Among 12 crystals of space group P3m1, I looked for one with a minimum direct gap of 0.76 eV (within 0.10 eV), calculating candidates one by one with PBE in VASP.

The mean nearest-neighbour distance of each candidate is known from earlier calculations and is listed below.

```
candidate   mean nearest-neighbour distance (Å)
Y5GaN6                                    2.272
NaLiAl2S4                                 2.278
AlB3N4                                    1.590
La2LuScO6                                 2.247
Al5In2BN8                                 1.863
Al5InN6                                   1.918
ScAl2BAs4                                 2.355
YAl4BN6                                   1.853
ZnCd3Se2S2                                2.543
YScGaN3                                   2.265
Mg2ZnCdS4                                 2.438
AlGaSbP                                   2.485
```

Among crystals of space group P3m1, a larger mean nearest-neighbour distance has generally gone together with a smaller minimum direct gap in earlier results. The selection here is guided accordingly.

1. The first candidate is AlB3N4, with a calculated minimum direct gap of 4.98 eV.
2. That is too high, so the next candidate should have a larger mean nearest-neighbour distance: Mg2ZnCdS4, at 2.438 Å. It gave 1.92 eV.
3. The value is too high. Moving to a larger mean nearest-neighbour distance, the next candidate was ZnCd3Se2S2, with 2.543 Å, and it gave 0.71 eV.

This crystal is accordingly the one that was being looked for, and no further candidates need to be examined.